Tuning the minimum direct gap of SiPbS3 (R3c) by strain along [0001] under uniaxial stress

To pin down the strain along [0001] under uniaxial stress at which SiPbS3 (R3c) had a minimum direct gap of 1.684 eV, within 0.006 eV, a series of SCAN runs was made in GPAW 26.7.0. All crystal structures had been relaxed beforehand using PBEsol. Only a fixed set of settings was available for the simulations: -2, -1, 0, +1 and +2 %.

The search began at -2 %, which gave 1.554 eV. An extreme setting opened the search and produced a value below the target. The next step therefore went the only way left, to -1 %, where the result was 1.586 eV. According to a linear estimate from the last two points, the target lay at about +2.1 %. The run at +2 %, the nearest setting, gave 1.684 eV. With that, the target of 1.684 eV was met, and the search stopped.